We want to find the biaxial strain in the (100) plane at which the minimum direct gap of SnO2 (rutile) comes to 0.708 eV, to within 0.020 eV, using LDA (VWN) calculations in FLEUR. The crystal structures were relaxed beforehand with r2SCAN, a different method from the one used for these values. We can run the calculation at -1, 0, +1 and +2 %, but not at settings between these values.

At 0 %, the starting point, the result is 0.892 eV. The value is above the target. With only one point we cannot yet see the direction, so the next run was at −1 %, giving 1.015 eV. The value moved the wrong way, so the next setting is +1 %, on the other side, with a result of 0.789 eV. Drawing a straight line through the last two results puts the target at roughly +1.7 %. The next run was therefore at +2 %, the nearest available setting, and gives 0.694 eV. The value is within the tolerance, and we stopped the search at this point, after four runs in total.